**The maximum atomic spin moment of crystals of space group Pm that contain silicon: a search for a given value**

This search aimed to find, among 9 crystals of space group Pm that contain silicon, one whose maximum atomic spin moment came within 0.03 μB of 0.52 μB. Each candidate was calculated in turn with PBEsol using VASP 6.6.1. Earlier calculations had provided the density of states near the Fermi level for every candidate. These values are given in the following table.

| candidate | DOS within 0.2 eV of the Fermi level (states/eV per atom) |
|---|---|
| Co2NiPd3Si3 | 0.678 |
| CoRu3Si3Ge | 0.581 |
| CoPtSi | 0.749 |
| Co2Pd3Pt2Si | 0.954 |
| VNi2PtSi4 | 0.546 |
| Co3Pd3Si2Ge | 0.800 |
| Co3IrSi3Ge | 0.456 |
| Co2Ru2Si3Ge | 0.636 |
| ZrVW2Si4 | 0.700 |

Earlier results for crystals of space group Pm that contain silicon showed that those with a higher density of states near the Fermi level mostly had a larger maximum atomic spin moment, and this guided the choice of candidates. Starting with Co2Ru2Si3Ge, the maximum atomic spin moment was found to be 0.48 μB. This was too low, so a crystal with a higher density of states near the Fermi level was tried next: Co2NiPd3Si3, with a density of states near the Fermi level of 0.678 states/eV per atom. It gave 0.50 μB. This crystal therefore matched the target of 0.52 μB, and the search was complete after two runs.